### PtSnS4 (P2/m): finding the biaxial strain in the (100) plane for a given mean nearest-neighbour distance

Task: determine the biaxial strain in the (100) plane for which the mean nearest-neighbour distance of PtSnS4 (P2/m) equals 2.4220 Å to within 0.0007 Å, using PBE+D3(BJ) calculations in VASP 6.6.1. Restrict the search to -1, -0.5, 0, +0.5 and +1 %, since these are the only settings at which runs can be carried out.

Run 1 at 0 %: 2.4276 Å. The current result is too high. Given that stretching a crystal usually moves its atoms apart, -0.5 % is the sensible next choice, and it yields 2.4240 Å. A straight line through the last two runs reaches the target at about -0.78 %. The nearest available setting is -1 %, which gives 2.4205 Å. The search ends without a match. Settings -1 % and -0.5 % sit next to each other and bracket 2.4220 Å, but both miss the tolerance. Of the two, -1 % comes closest with 2.4205 Å. Interpolating linearly gives an estimate of about -0.79 % for the target.